## Finding the biaxial strain in its plane at which GeSe (single layer) reaches a chosen mean nearest-neighbour distance

For GeSe (single layer), the question is what biaxial strain in its plane gives a mean nearest-neighbour distance of 2.501 Å, within 0.001 Å. Runs at different settings were calculated in GPAW with PBEsol. Only a fixed set of settings is available for the runs, namely -3, -1.5, 0, +1.5 and +3 %.

Starting at +3 %, the calculated value is 2.497 Å.

Since the first result was too low and it came from the setting at the very end of the range, the search had to move in the only direction left. This led to +1.5 %, which gave 2.501 Å.

This meets the target of 2.501 Å within the tolerance, and the search ends.